This search covers 8 crystals of three elements and targets a minimum direct gap of 2.3 eV within 0.1 eV. The minimum direct gap is calculated for each candidate in turn, with PBEsol in VASP. All structures had been relaxed with PBE before these calculations. The table below gives the known mean atomic mass of every candidate.

| candidate | structure | mean atomic mass (u) |
|---|---|---|
| Nb2Pd3Te8 | Pbam | 117.37 |
| Zn3As2O8 | C2/c | 36.46 |
| AlPO4 | P2_1 | 20.33 |
| AlBiO4 | P3_121 | 49.99 |
| KBrO3 | R3m | 33.40 |
| LaNbO4 | P-4m2 | 49.30 |
| MgZnSe2 | R3m | 61.91 |
| CdCu6Cl8 | Fm-3m | 51.82 |

Earlier results for crystals of three elements show that those with a higher mean atomic mass mostly have a smaller minimum direct gap, which guides our choice among them. The first candidate is CdCu6Cl8, with a minimum direct gap of 0.2 eV. The value is too low, and AlPO4, having a lower mean atomic mass of 20.33 u, is therefore examined. It gives 5.4 eV. A straight line through the last two results puts the target at a mean atomic mass of about 39.10 u. The closest remaining candidate is Zn3As2O8 (36.46 u), which gives 2.2 eV. This is the crystal we were after, which completes the search.